The question is which of 11 crystals of space group Pmm2 has a Young's modulus of 320.7 GPa, within 10.0 GPa. The Young's modulus is calculated for one candidate at a time with PET-OMat-S in UPET 0.3.1.

Earlier calculations provide the mean nearest-neighbour distance for all candidates. The table gives them.

| candidate | mean nearest-neighbour distance (Å) |
|---|---|
| MgZnFeNi | 2.6041 |
| HfTiCuSb3 | 2.8436 |
| In3Ni6CuAu2 | 2.5270 |
| Ta3VP4 | 2.4817 |
| InTlPt10AsP | 2.5731 |
| Zr3Ta3Sb2 | 2.7882 |
| ScHf2V | 2.9848 |
| Mn2FeCo | 2.4251 |
| NiCu2Ag | 2.5640 |
| CaCdPCl | 2.6337 |
| Ti2NbAl3Co2 | 2.5925 |

The choice of candidate follows a rule for crystals of space group Pmm2. In earlier results, a larger mean nearest-neighbour distance mostly came with a lower Young's modulus.

Candidate one is Ta3VP4. The calculated value is 297.0 GPa. The target is higher. Hence Mn2FeCo is tried, whose mean nearest-neighbour distance is smaller at 2.4251 Å. Its value is 316.1 GPa. With this result the search is complete after two runs. This crystal is the answer.